Target minimum direct gap for Sc3GaO6 (R-3): scan of pressure

Calculations with PBE in the unnamed code determine the pressure that brings the minimum direct gap of Sc3GaO6 (R-3) to 4.47 eV within 0.01 eV. Of all settings, only 0, 3, 6 and 12 GPa can be used for runs.

The first run, at 0 GPa, gives 4.41 eV. 6 GPa is tried next, as the first run, made at the outermost setting, came out too low and left settings on one side only. Result: 4.48 eV. The search is complete after two runs, as this result lies within tolerance.